The question is which of 15 crystals that contain phosphorus has a transverse speed of sound of 2.82 km/s, within 0.09 km/s. The transverse speed of sound is calculated with PET-MAD-S 1.6 in UPET 0.3.1, one candidate at a time. The volume per atom of each candidate is known from earlier calculations. The values are listed below.

```
candidate,structure,volume per atom (Å³)
Al2B4AsP5,Pmm2,14.577
Al3Ga2InP5N,Cm,19.317
Al4AsP3,Pmm2,21.094
CdPbP2,R3m,27.176
Y3InP4,Pm-3m,22.731
Ga7As3P4,R3,21.290
ZrPN3,Amm2,14.579
In6PN5,P3m1,16.960
GaIn3Sb3P,Amm2,30.956
LiLaCu2P2,P-3m1,16.150
In2SbP,P3m1,30.121
AlIn2SbP2,P-3m1,21.404
Al7AsP6,Cm,20.844
Ga4B2Sb3P3,P1,20.335
K2Mg2SbP,P4mm,28.217
```

For crystals that contain phosphorus, earlier results link the volume per atom to the transverse speed of sound. A larger volume per atom mostly means a lower transverse speed of sound. Candidates are chosen accordingly.

The search starts with In6PN5. The calculated transverse speed of sound is 2.62 km/s.

The value lies below the target. So the next candidate should have a smaller volume per atom. LiLaCu2P2 is chosen, at 16.150 Å³. Its result is 2.83 km/s.

The condition is fulfilled by this crystal. No further candidates are examined.